Search among crystals that contain zinc for a target band gap

This search determines which of 14 crystals that contain zinc reaches a band gap of 3.846 eV within 0.090 eV. The band gap is obtained with HSE06 in VASP 6.6.1, for one candidate per run. Prior to these calculations, all structures were relaxed with LDA.

Candidates and their known mean atomic mass:

| candidate | structure | mean atomic mass (u) |
|---|---|---|
| Zn5CdO6 | P3m1 | 45 |
| Zn4SeS3 | P3m1 | 55 |
| Zn2SiGeN4 | Pc | 36 |
| Zn5HgS6 | P3m1 | 60 |
| ZnS | wurtzite | 49 |
| MgZnO2 | R3m | 30 |
| Mg3Zn5S8 | Pm | 41 |
| InGaZnO4 | R3m | 45 |
| ZnSe | rock salt | 72 |
| MgZnCdTe3 | Imm2 | 97 |
| Mg2Zn3CdSe6 | P31m | 69 |
| LiZnAs | half-Heusler | 49 |
| MgZnSn2O6 | R3 | 42 |
| Zn2TeSe | P3m1 | 84 |

Earlier results for crystals that contain zinc show that those with a higher mean atomic mass mostly have a smaller band gap. This guides the choice of candidates.

The search begins with Zn4SeS3, which gives 3.076 eV. Below target. Selecting a lower mean atomic mass: MgZnSn2O6, mean atomic mass 42 u, result 3.889 eV. This is the crystal that was looked for. No further candidates are examined.